Target density for MoN (NiAs type): search over strain along [1-100] under uniaxial stress

For MoN (NiAs type), the strain along [1-100] under uniaxial stress is varied until the density comes to 9.36 g/cm³ within 0.01 g/cm³. Runs use GPAW with PBEsol. The available settings are -0.75, 0, +0.75 and +1.5 %. Runs at other settings are not possible.

The first run, at +0.75 %, gives 9.32 g/cm³. The value is too low, and stretching a crystal usually lowers its density. The next setting is therefore 0 %, with a result of 9.36 g/cm³. The result lies within the tolerance of the target, and the search stops after two runs.